On locating a prescribed elastic constant C44 among crystals of three elements

The following question is considered: which of 10 crystals of three elements has an elastic constant C44 of 117.51 GPa, within 3.00 GPa? The elastic constant C44 is obtained with MACE-MPA-0 in MACE 0.3.16, one candidate after another.

The table below lists the mean nearest-neighbour distance of the candidates, as obtained in earlier calculations.

| candidate | mean nearest-neighbour distance (Å) |
|---|---|
| LaErO3 (P3m1) | 2.315 |
| Al4Ni5Cu (P4/mmm) | 2.477 |
| LuMgZn2 (Heusler) | 2.931 |
| Ca3PN (Pm-3m) | 2.567 |
| Ta2Al3Co (R-3m) | 2.589 |
| PtMoSi (half-Heusler) | 2.544 |
| Ti2Nb3N5 (R-3m) | 2.156 |
| Pt7SiGe (P3m1) | 2.520 |
| Cs2HfI6 (Fm-3m) | 3.174 |
| NaLuO2 (I4_1/amd) | 2.244 |

Among crystals of three elements, earlier results indicate that the elastic constant C44 is mostly lower where the mean nearest-neighbour distance is larger. The candidates are selected with this in mind.

The search begins with Cs2HfI6, and its elastic constant C44 is found to be 4.53 GPa.

The value is too low. The next candidate is therefore Al4Ni5Cu, whose mean nearest-neighbour distance is smaller, at 2.477 Å, and for which 115.71 GPa is obtained.

Since this value lies within the tolerance, the crystal is identified as the one that was sought, two runs having been made in all.